Finding a target work function among films with (001) faces

We now ask which of 8 films with (001) faces has a work function of 3.401 eV, within 0.080 eV. The work function is calculated with PBE+D3 in CP2K, one candidate at a time. For reference, we list the mean nearest-neighbour distance of each candidate. These values come from earlier calculations.

```json
[
  {"candidate": "CuAuSn2(001)", "crystal structure": "Pnnm", "film": "8.6 Å", "mean nearest-neighbour distance (Å)": 2.70},
  {"candidate": "MgCuO2(001)", "crystal structure": "–", "film": "8 Å, Cu at the surface", "mean nearest-neighbour distance (Å)": 2.08},
  {"candidate": "GeO2(001)", "crystal structure": "I4_1/amd", "film": "6.8 Å", "mean nearest-neighbour distance (Å)": 1.92},
  {"candidate": "Ge5Pb(001)", "crystal structure": "C2/m", "film": "9.8 Å", "mean nearest-neighbour distance (Å)": 2.56},
  {"candidate": "LaSi(001)", "crystal structure": "Pnma", "film": "8.9 Å", "mean nearest-neighbour distance (Å)": 2.78},
  {"candidate": "LaB12(001)", "crystal structure": "Fm-3m", "film": "3.8 Å", "mean nearest-neighbour distance (Å)": 1.74},
  {"candidate": "Sr2CuO3(001)", "crystal structure": "Immm", "film": "19.1 Å", "mean nearest-neighbour distance (Å)": 2.16},
  {"candidate": "LiAg2(001)", "crystal structure": "P2/m", "film": "13.5 Å", "mean nearest-neighbour distance (Å)": 2.80}
]
```

To choose among the candidates, we use a trend seen in earlier results for films with (001) faces: those with a larger mean nearest-neighbour distance mostly show a smaller work function.

For GeO2(001), the first crystal we calculate, the work function is 6.835 eV. That lies above the target, so we look for a larger mean nearest-neighbour distance. The choice is LiAg2(001), whose mean nearest-neighbour distance is 2.80 Å, and the result is 3.434 eV. The result lies within the tolerance, which makes this the crystal sought. No further candidates need to be checked.